**A crystal with a chosen effective hole mass from among crystals that contain nitrogen**

This section follows a search among 12 crystals that contain nitrogen for an effective hole mass of 0.560 mₑ, within 0.030 mₑ, in which the candidates are calculated one at a time with HSE06 in the unnamed code.

The minimum direct gap of each candidate is already known from earlier calculations and is listed in the following table.

\begin{tabular}{lrr}
\hline
candidate & structure & minimum direct gap (eV) \\
\hline
MgHfN2 & P3m1 & 4.441 \\
Ca3MgC4N8 & R-3m & 5.246 \\
TiGeN2O & Cc & 4.077 \\
La2TaN3O & Immm & 1.263 \\
CaHfN2 & I4\_1/amd & 1.077 \\
HfCdN2 & I4\_1/amd & 2.725 \\
Sc2TaN3O & Immm & 1.128 \\
HfCdN2 & P3m1 & 2.201 \\
Lu2TaN3O & Immm & 1.212 \\
AlGa4P4N & R3m & 0.918 \\
Al4GaN5 & R-3m & 5.735 \\
ZnWN2 & P6\_3/mmc & 2.371 \\
\hline
\end{tabular}

For crystals that contain nitrogen, earlier results suggest a simple guide: a larger minimum direct gap usually comes with a larger effective hole mass. The choice of candidates follows this rule. A first calculation, for CaHfN2, gives 0.408 mₑ. The value is below the target, and the next candidate is therefore Lu2TaN3O, whose minimum direct gap of 1.212 eV is larger. Its result is 0.281 mₑ. Contrary to the rule of thumb, Lu2TaN3O takes the result further from the target, which shows that the minimum direct gap is not the only factor at work. We continue the search all the same. Since the result falls short of the target, we turn to a larger minimum direct gap and take ZnWN2, with 2.371 eV, which gives 0.560 mₑ. That agrees with 0.560 mₑ within the tolerance, so this crystal is the one we were looking for.